**Finding the pressure that gives Mg2Cd2TeS3 (Pmmm) a set volume per atom**

Goal: a volume per atom of 20.790 Å³ ± 0.090 Å³ for Mg2Cd2TeS3 (Pmmm), by varying the pressure. Calculations: r2SCAN, VASP. Only the settings 0, 2, 4 and 8 GPa are available for runs.

The first run, at 0 GPa, gives 21.307 Å³.

The current value is too high. As pressure lowers the volume per atom, 2 GPa is the setting to try next. It gives 20.758 Å³. This is within the tolerance of the target, so the search ends.